### Searching crystals of space group Cmmm for a chosen mean nearest-neighbour distance

Among 15 crystals of space group Cmmm, one with a mean nearest-neighbour distance of 2.116 Å, within 0.030 Å, is wanted. The calculations are done with SevenNet-0 in SevenNet 0.13.0, candidate by candidate.

Before the search begins, the mean atomic mass is known for every candidate. The table lists these values.

```
candidate   mean atomic mass (u)
Cu2AgF4                    44.42
HfSn2Pb3O9                 78.77
Ni3Cu                      59.91
NbSb2O7F                   42.49
ZnPt3S6                    84.30
Hf3SnO8                    65.18
CoAg3                      95.64
HfGe2SnO8                  47.54
MnFeNi6                    57.87
Ni2PtRu3                  102.61
MnCo2Ni5                   58.28
Mg5ZnO6                    23.57
VCoS4                      39.69
TiTa                      114.41
Ge3SnSe4                   81.56
```

For crystals of space group Cmmm, a higher mean atomic mass has mostly gone together with a larger mean nearest-neighbour distance in earlier results, and this helps us decide which candidate to try. We begin with Ni3Cu. Its mean nearest-neighbour distance comes out as 2.413 Å. The value lies above the target. We therefore choose a crystal with a lower mean atomic mass, namely VCoS4 (39.69 u), which gives 2.231 Å. The linear estimate from the last two results is a mean atomic mass of about 26.91 u. The closest remaining candidate is Mg5ZnO6, with 23.57 u, and it yields 2.123 Å. This result meets the tolerance, so this crystal is the one we wanted.